The target is a work function of 4.55 eV, within 0.06 eV. There are 8 films with (100) faces that contain iridium to choose from. Candidates are calculated one by one, using PBEsol in GPAW 26.7.0.

The table below shows the mean nearest-neighbour distance for each candidate. These values come from earlier calculations.

| candidate | crystal structure | film | mean nearest-neighbour distance (Å) |
|---|---|---|---|
| NbIrSi(100) | Pnma | 12.8 Å | 2.47 |
| CoIrGe2(100) | P2_1 | 4.7 Å | 2.39 |
| IrO2(100) | rutile | 9.0 Å | 1.94 |
| Ti2NiIrSi2(100) | Pmn2_1 | 5.6 Å | 2.38 |
| TiIrO4(100) | Cmmm | 9.6 Å | 1.92 |
| CeIr2P2(100) | P4/nmm | 8.2 Å | 2.46 |
| PtIrSi2(100) | Pmn2_1 | 5.3 Å | 2.35 |
| LiIr3(100) | Imm2 | 8.0 Å | 2.54 |

Among films with (100) faces that contain iridium, a larger mean nearest-neighbour distance mostly goes with a smaller work function. Earlier results show this. We use it to pick the next candidate.

NbIrSi(100) is calculated first. The result is 4.86 eV. That is too high. So the next crystal should have a larger mean nearest-neighbour distance. The choice is LiIr3(100), with a mean nearest-neighbour distance of 2.54 Å. It gives 4.54 eV. That is close enough to 4.55 eV. So this crystal is the answer. It took two runs.